Task: find the biaxial strain in the (001) plane at which BaCl2 (Pnma) has a density of 4.405 g/cm³, within 0.009 g/cm³. The runs use PET-OMAD-S+D3(BJ) in UPET. Runs are possible only at -3.6, -2.4, -1.2 and 0 %.

The first run is at 0 %. It gives 4.232 g/cm³. The current value is too low. Physics tells us that stretching a crystal usually lowers its density. This points to -2.4 %, which gives 4.348 g/cm³. A linear estimate from the last two runs gives about -3.6 %. The closest setting we can use is -3.6 %. The result is 4.405 g/cm³. This meets the target 4.405 g/cm³. No further runs are needed.